Calculations with PBE in VASP are used to track down the share of Hf replaced by Ti at which the lattice parameter c of HfSiC2 (P3m1) comes to 5.3103 Å, allowing a margin of 0.0100 Å. Runs are available at 0, 33.3, 66.7 and 100 % and at no other settings.

The first run, at 0 %, gives 5.3773 Å. The search began at the edge of the range, where the result turned out too high. That narrowed the options to settings on one side only, and the following run, with 33.3 %, gives 5.3048 Å. The result sits close enough to the target to count as a hit, and the search finishes after two runs. An interpolation between the runs puts the point of exactly 5.3103 Å at roughly 30.8 %.